Using Quantum ESPRESSO and PBEsol, the work function of 12 films with (0001) faces that contain silicon is calculated one candidate at a time until a value of 4.221 eV within 0.030 eV is found. The table below lists the mean nearest-neighbour distance of each candidate, taken from earlier calculations.

```json
[
  {"candidate": "WSi2(0001)", "crystal structure": "P6_222", "film": "6.6 Å", "mean nearest-neighbour distance (Å)": 2.52},
  {"candidate": "CoRh2Si2(0001)", "crystal structure": "–", "film": "10 Å, Co at the surface", "mean nearest-neighbour distance (Å)": 2.35},
  {"candidate": "Mo6SiSn(0001)", "crystal structure": "–", "film": "9 Å, Si at the surface", "mean nearest-neighbour distance (Å)": 2.64},
  {"candidate": "Rh3Si2(0001)", "crystal structure": "–", "film": "10 Å, Rh at the surface", "mean nearest-neighbour distance (Å)": 2.39},
  {"candidate": "VSi2(0001)", "crystal structure": "P6_422", "film": "10.5 Å", "mean nearest-neighbour distance (Å)": 2.46},
  {"candidate": "TaSi2(0001)", "crystal structure": "P6_222", "film": "10.9 Å", "mean nearest-neighbour distance (Å)": 2.57},
  {"candidate": "Co3Si(0001)", "crystal structure": "P6_3/mmc", "film": "3.9 Å", "mean nearest-neighbour distance (Å)": 2.39},
  {"candidate": "NiRh2Si2(0001)", "crystal structure": "–", "film": "10 Å, Ni at the surface", "mean nearest-neighbour distance (Å)": 2.35},
  {"candidate": "MoSi2(0001)", "crystal structure": "P6_222", "film": "11.0 Å", "mean nearest-neighbour distance (Å)": 2.49},
  {"candidate": "NbSi2(0001)", "crystal structure": "P6_222", "film": "6.6 Å", "mean nearest-neighbour distance (Å)": 2.58},
  {"candidate": "PtRh2Si2(0001)", "crystal structure": "–", "film": "10 Å, Pt at the surface", "mean nearest-neighbour distance (Å)": 2.38},
  {"candidate": "Zr6SiCN2(0001)", "crystal structure": "–", "film": "10 Å, Si at the surface", "mean nearest-neighbour distance (Å)": 2.27}
]
```

The choice is guided by earlier results for films with (0001) faces that contain silicon, in which a larger mean nearest-neighbour distance mostly came with a smaller work function.

A value of 4.617 eV is calculated for the first candidate, NiRh2Si2(0001). As the last value lies above the target, VSi2(0001), with a larger mean nearest-neighbour distance of 2.46 Å, follows. It yields 4.212 eV. This crystal is therefore the one sought, and the search ends after two runs.